## A target maximum zone-centre phonon frequency without LO shift among crystals that contain titanium

Which of 10 crystals that contain titanium has a maximum zone-centre phonon frequency without LO shift of 273.63 cm⁻¹, within 20.00 cm⁻¹, is determined by calculating the maximum zone-centre phonon frequency without LO shift for one candidate at a time with PET-OMat-S in UPET.

For each candidate, the volume per atom has been obtained in earlier calculations. The values are as follows.

```json
[
  {"candidate": "MgTiIn2S6", "structure": "R3", "volume per atom (Å³)": 21.168},
  {"candidate": "TiNb5AlRu7", "structure": "Amm2", "volume per atom (Å³)": 15.578},
  {"candidate": "TiTaSi2", "structure": "Pmc2_1", "volume per atom (Å³)": 15.112},
  {"candidate": "Ti2AlCo4Ag", "structure": "Cmmm", "volume per atom (Å³)": 12.932},
  {"candidate": "Ti4SiGe", "structure": "P-6m2", "volume per atom (Å³)": 15.468},
  {"candidate": "MgTiOs2C4", "structure": "P4mm", "volume per atom (Å³)": 11.962},
  {"candidate": "MgZr2TiBi2", "structure": "Immm", "volume per atom (Å³)": 23.017},
  {"candidate": "TiCo3Ni3W", "structure": "Pmm2", "volume per atom (Å³)": 11.657},
  {"candidate": "Ti2AgPt", "structure": "P4/mmm", "volume per atom (Å³)": 16.390},
  {"candidate": "Ti3VW2N6", "structure": "Amm2", "volume per atom (Å³)": 9.638}
]
```

The choice is guided by earlier results for crystals that contain titanium, in which a larger volume per atom mostly came with a lower maximum zone-centre phonon frequency without LO shift.

The maximum zone-centre phonon frequency without LO shift of MgTiIn2S6, taken first, comes out as 333.50 cm⁻¹.

As the last value lies above the target, MgZr2TiBi2, with a larger volume per atom of 23.017 Å³, follows. It yields 282.75 cm⁻¹.

This crystal is therefore the one sought, and the search ends after two runs.